Problem: which of 9 crystals that contain strontium has a bulk modulus of 139 GPa, within 6 GPa? The bulk modulus is calculated for one candidate at a time with PBEsol in CP2K 2026.2.

From earlier calculations we already have the formation energy for every candidate:

```
candidate	structure	formation energy (eV/atom)
SrSiO3	cubic perovskite	-2.86
Sr2TiPbO6	P4/mmm	-2.38
Sr3InO	Pm-3m	-1.33
Sr2CaAsBr3	P4/mmm	-1.86
SrGeO3	cubic perovskite	-2.25
SrSnPCl	R3m	-1.23
SrSnO3	cubic perovskite	-2.15
Sr2TiIrO6	I4/m	-2.54
SrPtSn3	I4mm	-0.58
```

For crystals that contain strontium, a higher formation energy mostly goes with a lower bulk modulus, as earlier results show. We use this to choose.

To start, we take Sr2TiIrO6, which gives 192 GPa.

Too high, then. Next is Sr2CaAsBr3, whose formation energy of −1.86 eV/atom is higher, and it yields 33 GPa.

Drawing a straight line through the last two points suggests a formation energy of roughly −2.31 eV/atom. We take SrGeO3, with −2.25 eV/atom, and obtain 157 GPa.

By a straight line through the two latest results, the target lies near a formation energy of −2.19 eV/atom. Trying SrSnO3 (−2.15 eV/atom) gives 135 GPa.

Since this crystal meets the target, the search is complete after four runs.